# CN (Pnnm): reaching a target volume per atom by varying the share of C replaced by Si

Here I looked for the share of C replaced by Si that gives CN (Pnnm) a volume per atom of 10.7 Å³, allowing a deviation of 0.3 Å³. All runs used r2SCAN in the unnamed code. One thing to be aware of is that the setting cannot be varied freely. Runs are possible at 0, 25, 50, 75 and 100 % and at no other values.

I started at 50 %, which gives 8.9 Å³. Since the result falls short and one run says nothing about the direction, the next step is simply a test at 100 %. That gives 12.5 Å³. Drawing a straight line through the last two results puts the target at roughly 75 %. The closest setting I could use is 75 %, and it gives 10.6 Å³. That is within the tolerance, so the search stops here.